At which share of S replaced by Cl does TaCu3S4 (P-43m) attain a lattice parameter a of 5.4359 Å, within 0.0007 Å? The question was addressed by a series of PBEsol calculations in VASP 6.6.1. Of all conceivable settings, runs are possible only at 0, 6.25, 12.5 and 25 %.

An initial calculation at 12.5 % resulted in 5.4488 Å. As the result lies above the target and the trend is not yet known, a second point was calculated at 6.25 %, with the result 5.4448 Å. Since the target was approached but not reached, the setting was taken further to 0 %, where 5.4363 Å was obtained. The required value of 5.4359 Å is reproduced within the tolerance. No further settings were tried.